This section records a search among 8 crystals that contain nitrogen for one with a mean nearest-neighbour distance of 2.415 Å, with a tolerance of 0.020 Å. Candidates are calculated one after another with PBEsol using VASP.

Known values of mean atomic mass for the candidates are as follows.

```
candidate  structure  mean atomic mass (u)
Zr2Ti3N5        C2/m                 39.61
Al2PN           Ima2                 24.74
YIn2N3         P-3m1                 60.09
Nd3InN         Pm-3m                112.31
YAlIn2N4        C2/m                 50.19
AlCdNO        Pmc2_1                 42.35
HfTi2VN4        Pmm2                 47.65
Y2Al3N5       I4/mmm                 32.88
```

For crystals that contain nitrogen, previous results indicate that the mean atomic mass and the mean nearest-neighbour distance tend to rise together, a higher mean atomic mass mostly accompanying a larger mean nearest-neighbour distance. The next candidate is chosen with this in mind. The first calculation, for HfTi2VN4, yields 2.107 Å. The result is below the target, which points to a crystal with a higher mean atomic mass. YIn2N3, whose mean atomic mass is 60.09 u, gives 2.357 Å. Since the result falls short of the target, Nd3InN is chosen next for its higher mean atomic mass of 112.31 u. Its value is 2.643 Å. Summary of the unsuccessful search: according to the rule used and the results to date, the required mean atomic mass lies between 60.09 u and 112.31 u. No candidate left untried falls in that range. Closest value: 2.357 Å, obtained for YIn2N3.